# Setting the strain normal to the plane of CdO (rock salt) by adjusting the biaxial strain in the (001) plane

Question: at which biaxial strain in the (001) plane does the strain normal to the plane of CdO (rock salt) reach 1.598 %, within 0.200 %? Calculations with PBEsol in VASP answer it. The only available settings are -1.6, -0.8, +0.8 and +1.6 %.

The first run, at −0.8 %, gives 0.850 %. The value so far is too low. Since a crystal that is stretched in a plane usually gets thinner across it, the next run uses −1.6 %, which gives 1.714 %. This meets the target of 1.598 % within tolerance, and no further runs are needed.